A crystal with a set maximum zone-centre phonon frequency without LO shift, chosen from crystals of three elements

Which of 16 crystals of three elements has a maximum zone-centre phonon frequency without LO shift of 385 cm⁻¹, within 30 cm⁻¹? The maximum zone-centre phonon frequency without LO shift is calculated with r2SCAN in the unnamed plane-wave code, one candidate at a time.

For each candidate, the volume per atom is already known from earlier calculations and is given below.

```
candidate	structure	volume per atom (Å³)
BaRu2As2	I4/mmm	21.5
In2SbAs	Pmn2_1	31.7
Mg2Cd3Te5	R3m	34.7
HfTi3O8	C222	12.1
TlBiSe2	R-3m	30.2
ZnSiN2	R3m	10.5
HfSnO4	I4_1md	12.4
MgZn4O5	C2/m	9.6
FeRuSe4	P2/m	17.5
CaCd3O4	Pm-3m	13.2
Zn3CdO4	P3m1	12.8
GaAgTe2	I-42d	30.7
GePbP2	I-42d	24.0
Al2Ga3P5	Imm2	20.4
MgHfO3	R3c	11.4
Fe2CoGe	F-43m	11.5
```

Since earlier results for crystals of three elements show that those with a larger volume per atom mostly have a lower maximum zone-centre phonon frequency without LO shift, the volume per atom of each candidate offered a guide to where its maximum zone-centre phonon frequency without LO shift would lie.

Starting with MgHfO3, the calculation gives 762 cm⁻¹.

The result lies above the target. The next candidate therefore has a larger volume per atom: GePbP2, at 24.0 Å³, which gives 376 cm⁻¹.

This crystal is the one that was looked for, and the search ends after two runs.